Calculations with PBE+D3(BJ), performed in VASP, are used to determine the biaxial strain in the (001) plane at which ZrHfCl8 (P2) attains a mean nearest-neighbour distance of 2.389 Å, to within 0.001 Å. The set of settings at which calculations were possible is limited to -1.5, 0, +1.5 and +3 %.

The starting point is 0 %, for which the calculation returns 2.386 Å. The search has so far produced a value that is too low. As stretching a crystal usually moves its atoms apart, the next run is made at +3 %, which returns 2.392 Å.

A straight line through the last two results reaches the target at about +1.5 %. The nearest available setting is +1.5 %, which gives 2.389 Å. With this result inside the tolerance, the search is complete after three runs.